### A target net spin moment per atom among crystals that contain calcium

The question is which of 14 crystals that contain calcium has a net spin moment per atom of 0.65 μB, within 0.06 μB. We calculate the net spin moment per atom one candidate at a time, with PBE in GPAW 26.7.0. For the structures themselves we relied on a previous relaxation with PBEsol.

Earlier calculations give the density of states near the Fermi level of each candidate, as listed below.

\begin{tabular}{lr}
\hline
candidate & DOS within 0.2 eV of the Fermi level (states/eV per atom) \\
\hline
CaMnFeBi2 (I-4m2) & 0.8 \\
CaMnFeAs2 (I-4m2) & 0.6 \\
CaMn2Se3 (P-3m1) & 0.2 \\
Ca2FeNiO6 (P4/mmm) & 0.4 \\
CaHfMn4Si4 (C2/m) & 0.5 \\
Ba2CaOsO6 (Fm-3m) & 0.5 \\
Sr2CaFeO4 (Pmmm) & 0.2 \\
CaCoNiBi2 (I-4m2) & 0.9 \\
CaZrRu2O6 (R32) & 0.6 \\
CaZrMn4Si4 (C2/m) & 0.5 \\
CaMn2Te3 (P-3m1) & 0.3 \\
CaCoNiSb2 (I-4m2) & 0.8 \\
Ca2NiCuO6 (P4/mmm) & 0.9 \\
CaFePb2O4 (Pmmm) & 0.3 \\
\hline
\end{tabular}

For crystals that contain calcium, earlier results suggest that where the density of states near the Fermi level is higher, the net spin moment per atom is mostly smaller. That points us toward the next candidate.

Our first choice is CaCoNiBi2. The result is 0.20 μB. The result falls short of the target. Next comes CaMnFeAs2, with a lower density of states near the Fermi level of 0.6 states/eV per atom, and it gives 0.52 μB. Too low. The next candidate, CaHfMn4Si4, has a lower density of states near the Fermi level of 0.5 states/eV per atom and gives 0.68 μB. With this crystal the target of 0.65 μB is met, and the search ends after three runs.